Dependence of the volume per atom of Si5SnC6 (C2) on pressure

This search addresses the pressure at which Si5SnC6 (C2) attains a volume per atom of 10.302 Å³ (tolerance 0.040 Å³), using GPAW 26.7.0 at the PBEsol level. Only the settings 0, 5, 10, 15 and 20 GPa were accessible to the calculations.

A value of 11.173 Å³ results from the initial calculation at 0 GPa. Because pressure lowers the volume per atom and the current value was too high, 5 GPa was chosen for the next run, giving 10.916 Å³. From a straight line through the two most recent results, the target is expected at about 16.9 GPa. At 15 GPa, the nearest available setting, 10.476 Å³ is obtained. A linear estimate from the last two runs places the target near 19.0 GPa, so the closest available setting, 20 GPa, is used next and yields 10.285 Å³. With this value, the target of 10.302 Å³ is reached within the tolerance after four runs, and the search was stopped.